### The maximum zone-centre phonon frequency without LO shift of crystals that contain gold: a targeted search

Which of 9 crystals that contain gold has a maximum zone-centre phonon frequency without LO shift of 292 cm⁻¹, within 40 cm⁻¹? The maximum zone-centre phonon frequency without LO shift was calculated for one candidate at a time with SevenNet-l3i5 in SevenNet 0.13.0.

The table below gives, for each candidate, the volume per atom obtained in earlier calculations.

| candidate | structure | volume per atom (Å³) |
|---|---|---|
| ZrAuSiAs | P4/nmm | 18.02 |
| HfAu2 | I4/mmm | 18.82 |
| CuAuSn2 | Pnnm | 21.64 |
| AuHgSn8 | C222 | 27.57 |
| InAuTeSe | P3m1 | 31.79 |
| AlAuSb4O12 | P2/m | 12.52 |
| LiAuB2C2 | P-3m1 | 9.97 |
| Li2Au3H6 | C2/m | 12.57 |
| Cu2AuSn | P-6m2 | 18.16 |

In earlier results for crystals that contain gold, crystals with a larger volume per atom have mostly shown a lower maximum zone-centre phonon frequency without LO shift. This observation is used to choose among the candidates.

The search begins with CuAuSn2, which gives 170 cm⁻¹.

To raise the result, a candidate with a smaller volume per atom is needed. HfAu2, at 18.82 Å³, gives 133 cm⁻¹.

With HfAu2, the result departed from the target despite the rule of thumb. Other factors besides the volume per atom evidently play a part, and the search goes on. The next candidate is Cu2AuSn, selected for its smaller volume per atom of 18.16 Å³, since the previous value was too low. Its result is 244 cm⁻¹.

As the result falls short of the target, the search moves to a smaller volume per atom. The next candidate, ZrAuSiAs (18.02 Å³), yields 298 cm⁻¹.

The result falls within the tolerance, so this crystal is the one that was looked for, and the search ends after four runs.